Searching over strain along [0001] under uniaxial stress for a target maximum zone-centre phonon frequency without LO shift in Co3IrSi4 (R3)

At which strain along [0001] under uniaxial stress does the maximum zone-centre phonon frequency without LO shift of Co3IrSi4 (R3) come to 422.10 cm⁻¹, within 1.00 cm⁻¹? I answered this with r2SCAN calculations in the unnamed code. The available settings are -1, 0, +1 and +2 %. No runs are possible between or beyond these values.

The first run, at 0 %, gave 435.09 cm⁻¹. The result lies above the target, but one run says nothing about the direction, so I added a run at +1 %. That gave 427.40 cm⁻¹.

The last two runs put the target at about +1.7 % on a straight line. At +2 %, the nearest available setting, I got 422.19 cm⁻¹. Since this lies within the tolerance, no further runs were needed. The search took three runs in total.

The runs described above appear in the table below, earliest first.

```
strain (%)  max. phonon at Γ, no LO shift (cm⁻¹)
0                                         435.09
1                                         427.40
2                                         422.19
```